The question here is at which share of Si replaced by Sn the lattice parameter c of SiGe3 (Cm) comes to 9.97 Å, to within 0.03 Å. Calculations with PET-OMAD-S in UPET 0.3.1 are used to find it. Calculations can be run only at the settings 0, 33.3, 66.7 and 100 %.

We start with 66.7 % and obtain 9.76 Å.
The result falls short of the target, and we do not yet know which way to go. So we try 33.3 %, where the value is 9.63 Å.
We moved the wrong way, and the next run is at 100 %, on the other side. It yields 9.96 Å.
This value is close enough to the target, so the search is finished.